Problem: at which share of Si replaced by Bi does the lattice parameter a of Ti3PdSi4 (Pm) reach 4.9299 Å, within 0.0200 Å? Calculations with r2SCAN in VASP 6.6.1 answer this. Results can be obtained for 0, 6.25, 12.5 and 25 %, and for no other settings.

A first calculation at 25 % yields 5.2838 Å.

Result of the first run: too high, at an extreme setting. That leaves the settings on one side only. Next: 6.25 %, which gives 5.0634 Å.

Further in the same direction, at 0 %, the result is 4.9395 Å.

That result is close enough to the target of 4.9299 Å, and the search stops after three runs.